Among 9 crystals of space group P1, a crystal with a minimum direct gap of 4.029 eV, within 0.100 eV, is sought. Each candidate is calculated in turn with r2SCAN using the unnamed plane-wave code.

Values of volume per atom for all candidates are available from previous calculations:

| candidate | volume per atom (Å³) |
|---|---|
| AlTlCu2SeS3 | 21.02 |
| ScAlGa4In2S12 | 20.80 |
| AlInCu2SeS3 | 20.51 |
| ScAlGa2O6 | 10.78 |
| Al2GaInSbP3 | 23.73 |
| SiGeSnO6 | 14.35 |
| Zn4SiGe3N8 | 11.65 |
| YInSiGeO7 | 12.93 |
| TaNbS5 | 23.17 |

Among crystals of space group P1, those with a larger volume per atom have mostly had a smaller minimum direct gap in earlier results, and the search uses this as a guide. For AlTlCu2SeS3, the first candidate, the minimum direct gap comes out as 0.280 eV. Too low. Moving to a smaller volume per atom, the next candidate is ScAlGa2O6 (10.78 Å³), with a result of 4.000 eV. The result agrees with the target of 4.029 eV within the tolerance. The search ends with this crystal.